### Searching over pressure for a target Drude plasma energy in CsO2 (I4/mmm)

Here we search for one setting. What pressure brings the Drude plasma energy of CsO2 (I4/mmm) to 1.762 eV? We accept any result within 0.010 eV. The runs use VASP 6.6.1 with PBE. Runs are possible at 0, 0.5, 1, 1.5 and 2 GPa, and at no other setting.

The first run is at 0 GPa. It gives 1.644 eV. We started at the extreme setting. The value was too low. So we can only move in one direction, and 1 GPa comes next. It gives 1.745 eV. We moved toward the target but stopped short. The next run is at 2 GPa, further on. The result is 1.833 eV. We have the target trapped between 1 GPa and 2 GPa. The next run goes in the middle ground, at 1.5 GPa. It returns 1.794 eV. No setting reaches the target. The target of 1.762 eV lies between the results for 1 GPa and 1.5 GPa, which are neighbours, but neither is within the tolerance. The closest is 1 GPa, with 1.745 eV. A straight line between the two results reaches the target at about 1.17 GPa.